We look for the share of N replaced by C that brings the lattice parameter c of HfTi3N4 (P4/mmm) to 8.607 Å, allowing a deviation of 0.004 Å. Each run uses PET-OMAD-S in UPET. The available settings are 0, 6.25, 12.5 and 25 %, and no other values can be run.

A first run is made at 12.5 %, and it gives 8.616 Å. The value lies above the target, but from one run we cannot tell which way to move. A run at 6.25 % gives 8.594 Å. Since 6.25 % and 12.5 % are neighbouring settings whose results enclose the target of 8.607 Å, and neither result falls within the tolerance, no available setting meets the target. We report 12.5 %, which comes closest with 8.616 Å. A straight line between the two results puts the target at about 9.9 %.